Search over biaxial strain in the (11-20) plane for a target density of Ni3Sn2S2 (R-3m)

For Ni3Sn2S2 (R-3m), I searched for the biaxial strain in the (11-20) plane that brings the density to 7.101 g/cm³ ± 0.010 g/cm³. All runs used PBEsol in VASP. The available settings are limited to 0, +1, +2 and +3 %, and I have no runs at any other value.

I started at +3 % and obtained 6.940 g/cm³.

The last value was too low. Because stretching a crystal usually lowers its density, I chose +2 % for the next run, and it gave 7.020 g/cm³.

A straight line through the last two runs reaches the target at about +1.0 %. The nearest available setting is +1 %, which gave 7.097 g/cm³.

The result lies within the tolerance of the target, so no further runs are needed.